Task: find the biaxial strain in the (001) plane at which the mean nearest-neighbour distance of AlGa2As2P (C2) reaches 2.4382 Å, within 0.0010 Å. Calculations with GFN1-xTB in tblite. Runs are available only at 0, +0.75, +1.5 and +2.25 %.

Initial setting 0 %, result 2.4235 Å. Value so far is too low. Since stretching a crystal usually moves its atoms apart, the next setting is +0.75 %, which gives 2.4295 Å. From a linear fit to the last two runs, target near +1.84 %. Closest setting +1.5 % gives 2.4357 Å. Still short of the target. Further on at +2.25 % gives 2.4415 Å. No setting meets the tolerance. +1.5 % and +2.25 % are neighbouring settings and the target of 2.4382 Å lies between their results, but neither is close enough. Closest: +1.5 %, at 2.4357 Å. Linear interpolation between the two reaches the target at about +1.82 %.